**On the share of Sn replaced by Zr required for a given Debye temperature of SnO2 (Pa-3)**

Calculations with rigid-ion Morse, performed in LAMMPS, are used to determine the share of Sn replaced by Zr at which SnO2 (Pa-3) attains a Debye temperature of 739 K, to within 10 K. The set of settings at which calculations were possible is limited to 0, 25, 50, 75 and 100 %.

The first calculation, at 25 %, gives 642 K.

This falls below the target. A second calculation, at 0 %, is needed to determine the direction of change, and it gives 615 K.

Since the value moved away from the target, the search turns to the other side, where a calculation at 75 % gives 700 K.

Since the last step fell short, the next run proceeds further in the same direction, to 100 %. It gives 761 K.

Between the adjacent settings 75 % and 100 % the result passes the target of 739 K, but neither lies within the tolerance. The nearest result is that of 100 %, namely 761 K. By linear interpolation, the target would be reached at about 91 %.

The following table gathers the runs described in this section, listed in the order in which they were performed.

```
share replaced (%)  elastic Debye temperature (K)
25                                            642
0                                             615
75                                            700
100                                           761
```